For CoNiSi4 (R-3m), the biaxial strain in the (0001) plane is sought at which the density comes to 4.97 g/cm³, within 0.01 g/cm³. Each run is a calculation with PBEsol in Quantum ESPRESSO. The set of settings at which calculations were possible is limited to 0, +1, +2 and +3 %.

Calculated at +2 %, the value is 4.90 g/cm³. The value obtained so far is too low. Since stretching a crystal usually lowers its density, the next run uses +1 %, which gives 4.97 g/cm³. With this result inside the tolerance, the search is complete after two runs.